Among 9 crystals of the WC type, we look for one with a density of 16.51 g/cm³ within 0.30 g/cm³. PBE calculations in the unnamed plane-wave code handle one candidate after the other. We already know the mean atomic mass of every candidate, as the following table shows.

| candidate | mean atomic mass (u) |
|---|---|
| ZrH | 46.1 |
| SrRe | 136.9 |
| MgSe | 51.6 |
| PbS | 119.6 |
| BaBr | 108.6 |
| PdRe | 146.3 |
| AgB | 59.3 |
| MgO | 20.2 |
| MgS | 28.2 |

Among crystals of the WC type, a higher mean atomic mass mostly goes with a higher density, according to earlier results. The search uses this to pick candidates.

1. First, we calculate BaBr and obtain 4.72 g/cm³.
2. To raise the value, the next candidate is PdRe, with a higher mean atomic mass of 146.3 u. It gives 16.35 g/cm³.

This is the crystal the search looks for, so the search stops.